This section looks for the biaxial strain in the (0001) plane that brings the mean nearest-neighbour distance of InSb (wurtzite) to 2.8660 Å within 0.0020 Å. Each run is a PBE calculation in CP2K. You can pick from -1.6, -0.8, 0, +0.8 and +1.6 %, and no other settings are possible for the runs.

Starting at 0 %, we obtain 2.8807 Å. It helps to remember that stretching a crystal usually moves its atoms apart. Our value is too high, so -1.6 % is the next setting on the right side, and it gives 2.8527 Å. A linear estimate from the last two runs points to about -0.84 %. We take -0.8 %, the closest available setting, and get 2.8665 Å. The result lies within the tolerance, which completes the search.